Finding the pressure that sets the mean nearest-neighbour distance of Sn3Te2Se (I4/mmm)

This search looks for the pressure at which the mean nearest-neighbour distance of Sn3Te2Se (I4/mmm) comes to 3.0042 Å, within 0.0030 Å. Each run uses r2SCAN in VASP 6.6.1. Only the values 0, 1, 2, 3 and 4 GPa can be sampled in the calculations.

The first run, at 4 GPa, gives 2.9952 Å. The last value was too low. It is known that pressure usually brings the atoms closer together. This points to 2 GPa as the next setting. The run gave 3.0282 Å. From a straight line through the last two points, the target lies at about 3.5 GPa. The run at 3 GPa gives 3.0113 Å. The results for 3 GPa and 4 GPa lie on either side of the target of 3.0042 Å. These settings are neighbours. Neither is within the tolerance, so no setting fits. The nearest result is 3.0113 Å, from 3 GPa. Between the two, a straight line reaches the target at about 3.4 GPa.